For Zn3HgS4 (P3m1), the biaxial strain in the (10-10) plane is sought at which its in-plane stress comes to 2.1 GPa, within 0.2 GPa, by means of Stillinger-Weber calculations performed with LAMMPS. Calculations are available only at -2, -1, +1 and +2 %, so the answer can be given only in terms of these settings.

The first run, at +1 %, gives 1.1 GPa. It is established that more stretching needs more tensile stress. As the value found up to this point is too low, the search continued at +2 %, where the calculation gave 2.1 GPa. Since this agrees with the target of 2.1 GPa within the tolerance, no further runs are needed.